**Setting the lattice parameter a of AlRu (CsCl type) by pressure**

At what pressure does the lattice parameter a of AlRu (CsCl type) reach 2.9483 Å, within 0.0030 Å? We answer this with PET-OMAD-S calculations in UPET. Calculations can only be run at the following settings: 0, 3, 6 and 12 GPa.

At 0 GPa the result is 2.9741 Å. The value so far is too high. Since pressure usually shortens the lattice parameters, the next run uses 6 GPa, which gives 2.9468 Å. That falls within the tolerance, which ends the search after two runs. Between the runs, an exact 2.9483 Å corresponds to roughly 5.67 GPa.